**Strain along [010] under uniaxial stress as a control on the transverse strain of Si3Ge3SnC (Cm)**

We search for the strain along [010] under uniaxial stress that brings the transverse strain of Si3Ge3SnC (Cm) to 0.16 %, with a tolerance of 0.03 %. Each run uses PBE in SIESTA. The choice of settings is limited to -1.5, -0.75, +0.75 and +1.5 %.

We start at +0.75 % and obtain −0.13 %. So far the result is too low. We know that a crystal that is stretched in one direction usually shrinks across it. This points to −0.75 % as the next setting, which gives 0.17 %. The result lies within the tolerance, and the target of 0.16 % is met after two runs.